We seek a crystal with a density of states near the Fermi level of 0.807 states/eV per atom, within 0.030 states/eV per atom, among 10 films that contain tantalum. Each candidate is calculated in turn with PBE, using VASP. The starting point is the mean nearest-neighbour distance of each candidate, taken from earlier calculations. The table lists them.

| candidate | crystal structure | film | mean nearest-neighbour distance (Å) |
|---|---|---|---|
| TaNbTc2(110) | – | 9 Å, Ta at the surface | 2.6756 |
| HfTaSi(010) | Amm2 | 3.5 Å | 2.6406 |
| TaNbC2(11-20) | P-6m2 | 3.7 Å | 2.0648 |
| TaCoSb(110) | half-Heusler | 6.3 Å | 2.5198 |
| TaMo(010) | Cmmm | 7.0 Å | 2.7544 |
| Ta2NbC3(001) | Immm | 19.0 Å | 2.2012 |
| TaB(001) | rock salt | 11.5 Å | 2.2607 |
| Ta3CN2(010) | Amm2 | 13.8 Å | 2.0708 |
| TaW(010) | Imma | 4.6 Å | 2.6498 |
| Hf2TaC3(001) | I4/mmm | 20.6 Å | 2.2393 |

The choice among candidates rests on a trend seen earlier for films that contain tantalum. There, a higher density of states near the Fermi level mostly accompanies a larger mean nearest-neighbour distance.

For the first candidate, TaNbC2(11-20), the density of states near the Fermi level is 0.306 states/eV per atom. This result is too low. A crystal with a larger mean nearest-neighbour distance is taken next. This is TaCoSb(110), with a mean nearest-neighbour distance of 2.5198 Å, and it gives 0.568 states/eV per atom. The result is below the target. Moving to a larger mean nearest-neighbour distance leads to TaNbTc2(110), whose mean nearest-neighbour distance is 2.6756 Å. The calculation gives 0.818 states/eV per atom. With this result the sought crystal is found. The search is complete.